## Adjusting biaxial strain in the (0001) plane to reach a target mean nearest-neighbour distance in GaAgO2 (R-3m)

This section finds the biaxial strain in the (0001) plane at which the mean nearest-neighbour distance of GaAgO2 (R-3m) comes to 2.0400 Å, within 0.0008 Å, using calculations with r2SCAN in VASP 6.6.1. Calculations are available only at 0, +0.75, +1.5 and +2.25 %.

The search begins at 0 %, which gives 2.0238 Å. So far the value is too low. It is known that stretching a crystal usually moves its atoms apart, and this points to +0.75 % as the next setting. The calculation there gives 2.0292 Å. The last two runs, joined by a straight line, point to about +2.25 %. The nearest setting on offer is +2.25 %. It gives 2.0401 Å. The result is within the tolerance, and with that the search is complete after three runs.